## A crystal with the wanted refractive index among crystals of three elements

The task is to find, among 14 crystals of three elements, one whose refractive index is 2.029, within 0.050. I calculate candidates one by one with PBEsol in VASP 6.6.1.

Earlier calculations give the minimum direct gap for each candidate, listed below.

\begin{tabular}{lrr}
\hline
candidate & structure & minimum direct gap (eV) \\
\hline
Cd2HgF6 & P-3m1 & 1.78 \\
Na2PtF6 & P-3m1 & 2.37 \\
KIO3 & R3m & 2.10 \\
CaZnO2 & C2/m & 2.90 \\
Rb2SiF6 & Fm-3m & 7.27 \\
BaSr2Cl6 & P-6 & 4.43 \\
LuTaO4 & Pc & 3.53 \\
Ca3SeS2 & P-3m1 & 2.73 \\
Al2InP3 & I-4m2 & 1.69 \\
YAlN2 & P-4m2 & 2.17 \\
KBrO3 & P2\_1/m & 4.25 \\
Zn2CdS3 & P3m1 & 1.41 \\
Rb3NbO8 & I-42m & 2.99 \\
BiVO4 & P4/nbm & 1.37 \\
\hline
\end{tabular}

The choice follows a trend from earlier results for crystals of three elements: a larger minimum direct gap mostly comes with a lower refractive index.

For Na2PtF6, the first candidate, the refractive index comes out at 1.580. Since the result lies below the target, I pick BiVO4, whose minimum direct gap is smaller at 1.37 eV. It gives 2.833. A linear estimate places the target at a minimum direct gap near 2.01 eV. Among the remaining crystals, KIO3 with 2.10 eV is closest. It gives 2.039. This meets the target 2.029 within the tolerance, and the search ends with this crystal.